Out of 9 crystals of space group P3m1, one is sought whose longitudinal speed of sound equals 6.975 km/s within 0.100 km/s. The longitudinal speed of sound is computed candidate by candidate with PET-OMat-S in UPET 0.3.1.

The starting point is the mean nearest-neighbour distance of each candidate, taken from earlier calculations. The table lists them.

\begin{tabular}{lr}
\hline
candidate & mean nearest-neighbour distance (Å) \\
\hline
Al3BiSbAs & 2.611 \\
MgCd2Te2Se & 2.736 \\
SiGe & 2.406 \\
Al5InP6 & 2.399 \\
MnFeCo & 2.425 \\
BaSiBH & 1.800 \\
NiRhRu & 2.589 \\
Si4GeSn2C5 & 1.982 \\
Zr3CrMo4N8 & 2.195 \\
\hline
\end{tabular}

Among crystals of space group P3m1, a larger mean nearest-neighbour distance mostly goes with a smaller value of the longitudinal speed of sound, according to earlier results. The search uses this relation.

First, NiRhRu is examined. Its longitudinal speed of sound is 6.044 km/s. This result is too low. A crystal with a smaller mean nearest-neighbour distance is taken next. This is Al5InP6, with a mean nearest-neighbour distance of 2.399 Å, and it gives 6.944 km/s. With this result the sought crystal is found. The search is complete.